I searched for the thickness of a film with (11-20) faces at which the band gap of Al2AsP (R3m) is 1.01 eV, give or take 0.03 eV, using PBE in GPAW. Keep in mind that the calculations can only be done at 6, 9.9, 13.9 and 17.9 Å.

Starting at 6 Å, the calculation gave 0.35 eV.
Because the starting run was at the edge of the settings and fell short, the candidates narrowed to one side. Running 9.9 Å gave 0.89 eV.
Right direction, not far enough. Going on to 17.9 Å gave 1.02 eV.
Since that falls inside the tolerance, no further runs were needed. In total it took three runs.